# Target density for SiGe3Sn2 (Imm2): a search over biaxial strain in the (001) plane

Here the biaxial strain in the (001) plane is varied until the calculated density of SiGe3Sn2 (Imm2) lies within 0.006 g/cm³ of 5.199 g/cm³. All runs use PBEsol in VASP. The available settings are -1, -0.5, 0, +0.5 and +1 %, and runs at any other setting are not possible.

The first run, at 0 %, gives 5.142 g/cm³. The latest result is too low. The next setting is taken from the side indicated by the fact that stretching a crystal usually lowers its density, so the search proceeds to -0.5 %, where the value is 5.171 g/cm³. Following a straight line through the previous two runs, the target should lie near -0.98 %. The nearest setting that can be used is -1 %, and it yields 5.201 g/cm³. With this, the target of 5.199 g/cm³ is met within the tolerance, and no further runs are needed.